### Finding a suitable maximum gap near the Fermi level among point defects in crystals that contain aluminium

Which of 12 point defects in crystals that contain aluminium has a maximum gap near the Fermi level of 2.3 eV, within 0.1 eV? To answer this, we calculate the maximum gap near the Fermi level with PBE in VASP 6.6.1, one candidate at a time.

Each candidate's distance to the site's neighbours has been calculated before, and the values are summarised below.

```
candidate  crystal structure                      defect  mean distance to neighbours (Å)
Al2GaN3                 P3m1   O-doped, cell of 48 atoms                            1.978
Al3As2P                 P3m1  Ge-doped, cell of 24 atoms                            2.497
Al2GaInP4              P-42m  Sn-doped, cell of 32 atoms                            2.549
AlAuC2N4                C2/m                     16.7% B                            1.342
GaAlP2                    Cm                      25% Zn                            2.375
ScAlO3                   R3c                    12.5% Co                            1.956
Al6Sb4AsP               C222  Sn-doped, cell of 24 atoms                            2.667
MgAlGaO4                 R3m  Ge-doped, cell of 28 atoms                            2.186
AlGa2AsP2               P3m1  Si-doped, cell of 24 atoms                            2.420
Al7As6P                 Imm2  Cd-doped, cell of 28 atoms                            2.600
AlAs             zinc blende  Mg-doped, cell of 32 atoms                            2.587
YAlGaN3                   Cm                      25% Zr                            2.172
```

Earlier results for point defects in crystals that contain aluminium show that those with a larger distance to the site's neighbours mostly have a smaller maximum gap near the Fermi level, and this guides the choice of candidates.

Our first choice is Sn-doped Al6Sb4AsP, and its maximum gap near the Fermi level turns out to be 0.5 eV.

Below the target: a smaller distance to the site's neighbours is needed, and AlAuC2N4 with 16.7% B, at 1.342 Å, gives 2.3 eV.

That is close enough to 2.3 eV, and the search ends with this crystal.